We search for the biaxial strain in the (0001) plane at which the minimum direct gap of Na3TaH6O7 (R3) reaches 4.419 eV within 0.008 eV, computing each run with PBEsol in CP2K 2026.2. The structures come from a prior relaxation with PBE. We restrict the calculations to the settings 0, +0.8, +1.6 and +2.4 %, since the setup admits no others.

We begin with a run at +2.4 %. It gives 4.312 eV. With the first setting at the edge of the range and its value too low, the search has only one direction to go. It proceeds to +0.8 %, which gives 4.421 eV. That meets the tolerance, so no further run is needed.